**Formation energy search among crystals that contain molybdenum**

Candidates: 12 crystals that contain molybdenum. Target formation energy -0.45 eV/atom ± 0.03 eV/atom. One calculation per candidate, SevenNet-l3i5, SevenNet 0.13.0.

Candidates with their mean nearest-neighbour distance, as calculated before:

```
candidate	structure	mean nearest-neighbour distance (Å)
TaMoN	P3m1	2.136
MoN	WC type	2.194
TiAl2Mo3C2	P3m1	2.279
TiMoN	I4_1md	2.072
TaNbCo9Mo	R3m	2.480
TaNbW5Mo	R3m	2.740
NiMo6Te8	R-3	2.691
ZrCo6Mo	Pmm2	2.460
TiTaWMo	Cmm2	2.664
TiMoC	P3m1	2.103
HfMoSi	Pnma	2.589
Al3Mo	I4/mmm	2.693
```

Guide for the search: in earlier results for crystals that contain molybdenum, formation energy mostly rises with mean nearest-neighbour distance, a larger mean nearest-neighbour distance going with a higher formation energy. Start with TaNbW5Mo: -0.09 eV/atom. Too high, so the search moves to a smaller mean nearest-neighbour distance. ZrCo6Mo, with 2.460 Å, gives -0.12 eV/atom. Above target. The next candidate, TaMoN, has a smaller mean nearest-neighbour distance of 2.136 Å and returns -0.51 eV/atom. Linear estimate puts the mean nearest-neighbour distance at about 2.186 Å, so MoN (2.194 Å) is next. It gives -0.34 eV/atom. End of search, no crystal found. Bounds on mean nearest-neighbour distance implied by the results and the guiding rule: 2.136 Å to 2.194 Å. No untried candidate lies inside these bounds. Closest: TaMoN (-0.51 eV/atom).